We look for the strain along [001] under uniaxial stress that brings the volume per atom of TiVSi2 (Cmmm) to 13.321 Å³, allowing a deviation of 0.005 Å³. The runs are PBEsol calculations carried out in Quantum ESPRESSO. Calculations are available only at -1.5, 0, +1.5 and +3 %, so the answer has to be chosen from among these settings.

At +1.5 %, the first run gives a value of 13.393 Å³. As the value we have is too high, we use the fact that stretching a crystal usually gives it more volume to decide where to go next. This points to −1.5 %, for which the calculation gives 13.323 Å³. Since this lies within the tolerance of the target value, we stop here, having made two runs in total.